## Determination of the share of Nb replaced by Ta at which Nb2AsP (Cm) attains a target shear modulus

It was to be determined at which share of Nb replaced by Ta the shear modulus of Nb2AsP (Cm) comes to 104 GPa within 1 GPa. Calculations were performed with UPET at the PET-MAD-S 1.6 level. Calculations can be performed only at the following settings: 0, 25, 50 and 75 %.

Initially, 25 % was used, and 97 GPa was obtained. With the value below the target and only one run available, a second point was required. At 0 %, 94 GPa was obtained. Drawing a straight line through the last two points yields about 83 % for the target. The next run was therefore performed at 75 %, giving 104 GPa. The tolerance is met, and the search is concluded with three runs in total.